Selecting a crystal from crystals of space group R3c by its formation energy

The task is to find, among 8 crystals of space group R3c, a crystal with a formation energy of -0.9978 eV/atom to within 0.0900 eV/atom. Each candidate is calculated in turn with PBE in the unnamed code. Earlier calculations provide the mean nearest-neighbour distance for every candidate, as summarised below.

\begin{tabular}{lr}
\hline
candidate & mean nearest-neighbour distance (Å) \\
\hline
KTaS3 & 2.48 \\
NaNbSe3 & 2.53 \\
LiSbS3 & 2.51 \\
DyGaO3 & 2.03 \\
NaNbS3 & 2.40 \\
GaInSe3 & 2.58 \\
GaInTe3 & 2.80 \\
NaNbO3 & 2.00 \\
\hline
\end{tabular}

The choice of candidates was guided by earlier results for crystals of space group R3c, in which a larger mean nearest-neighbour distance mostly came with a higher formation energy. The first candidate is NaNbSe3, whose formation energy comes out as -0.7305 eV/atom. The result is above the target, so KTaS3, with a smaller mean nearest-neighbour distance of 2.48 Å, is calculated next and gives -1.0157 eV/atom. The search thus ends with this crystal as the one that was sought.